To find the crystal among 17 crystals of space group P4/nmm whose mean nearest-neighbour distance is 2.39 Å, within 0.03 Å, the candidates were calculated one by one with GPAW at the PBE level. For each candidate, the mean atomic mass is already known, as shown in the table below.

```
candidate,mean atomic mass (u)
LiBe2SiGe,25.1
NaMnSb,66.6
LaAuSb2,144.8
BaCdSbF,97.6
NaMnAs,50.9
BaZnPF,63.2
CsMnBi,132.3
LiBeP,15.6
BaSrF4,50.2
CoNiSn4,98.7
NaZnGe,53.7
MnGeSn,82.1
BaHCl,57.9
NaAgTe,86.2
KMnP,41.7
TaNb,136.9
NaMnBi,95.6
```

The choice of candidates was guided by earlier results for crystals of space group P4/nmm, which show that those with a higher mean atomic mass mostly have a larger mean nearest-neighbour distance as well.

The first calculation was done for NaAgTe, and the result is 3.03 Å. As this is too high, a crystal with a lower mean atomic mass was needed, so LiBeP (mean atomic mass of 15.6 u) came next and gave 2.35 Å. According to a straight line through the last two results, a mean atomic mass of about 19.8 u should meet the target. The closest of the remaining crystals is LiBe2SiGe, with 25.1 u, which gives 2.38 Å. As this falls within the allowed deviation from 2.39 Å, this crystal is the one that was sought, and the search stopped here.